The task: among 11 crystals that contain hafnium, find one with a band gap of 0.71 eV, give or take 0.03 eV. Each candidate is calculated separately with LDA, using GPAW with local orbitals. A relaxation with r2SCAN+D3(BJ) provided the crystal structures for these calculations.

We already know the mean atomic mass of every candidate, as listed below.

| candidate | structure | mean atomic mass (u) |
|---|---|---|
| Hf2Se3S | Pm | 104.3 |
| HfTe2 | CdI2 type | 144.6 |
| HfTaSe4 | P-3m1 | 112.6 |
| ZrHfS4 | P-3m1 | 66.3 |
| HfSnSe2S2 | P2/m | 86.5 |
| ZrHf4Se10 | P-3m1 | 106.3 |
| HfCl4 | P2/c | 64.1 |
| HfPtSe2S2 | Pm | 99.3 |
| ZrHfTe2Se2 | P-3m1 | 113.8 |
| Zr3HfS8 | C2/m | 59.1 |
| Hf2SnS6 | C2/m | 74.2 |

This trend holds for crystals that contain hafnium in earlier results: a higher mean atomic mass mostly comes with a smaller band gap. It helps us decide which candidate to try.

Our first calculation is for HfCl4, and it gives a band gap of 3.72 eV.

Since the result exceeds the target, the next candidate has a higher mean atomic mass. This is ZrHfTe2Se2 (113.8 u), which gives 0.00 eV.

Drawing a straight line through the last two points, we expect the target near a mean atomic mass of 104.3 u. The closest candidate left is Hf2Se3S, at 104.3 u. Its result is 0.32 eV.

Using a linear estimate through the last two points, we aim for a mean atomic mass of about 92.7 u. That leads us to HfSnSe2S2, with 86.5 u, and the result is 0.00 eV.

Contrary to what we expected, HfSnSe2S2 is further from the target. Clearly, more than the mean atomic mass matters. Being below the target, the result points to a lower mean atomic mass. For ZrHfS4 (mean atomic mass 66.3 u), the calculation gave 0.72 eV.

This crystal fits the target, and the search is done.